Selecting one of the films with (100) faces that contain sulfur by its work function

Goal: among 12 films with (100) faces that contain sulfur, find one with a work function of 3.9 eV within 0.1 eV. The work function is computed with PBE in GPAW for one candidate after another. Earlier calculations give the mean nearest-neighbour distance for each candidate, as follows.

| candidate | crystal structure | film | mean nearest-neighbour distance (Å) |
|---|---|---|---|
| Pb2SeS(100) | Pmmn | 6.5 Å | 2.9164 |
| Rb2PtS2(100) | Immm | 5.5 Å | 2.6848 |
| Ti4CS(100) | I-4m2 | 6.7 Å | 2.1268 |
| Mn2HgS3(100) | Imm2 | 6.1 Å | 2.3891 |
| CoSbS(100) | Pmn2_1 | 9.1 Å | 2.2681 |
| CuSeS(100) | Pca2_1 | 6.0 Å | 2.2886 |
| V2SO3(100) | – | 9 Å, S at the surface | 1.9227 |
| CuS2(100) | Pnnm | 11.8 Å | 2.1552 |
| CeAsS(100) | P4/nmm | 5.9 Å | 2.7490 |
| W2SO3(100) | – | 10 Å, S at the surface | 2.0065 |
| VS(100) | Pnma | 11.7 Å | 2.3216 |
| Ga3SbS4(100) | I4/mmm | 11.0 Å | 2.5683 |

Earlier results for films with (100) faces that contain sulfur show that those with a larger mean nearest-neighbour distance mostly have a smaller work function. This relation guides the choice among the candidates. For V2SO3(100), the first candidate, I get 5.9 eV. Above the target, so next comes CeAsS(100), whose mean nearest-neighbour distance is larger at 2.7490 Å. It gives 3.9 eV. That is within tolerance of the target, so this is the crystal the search was for.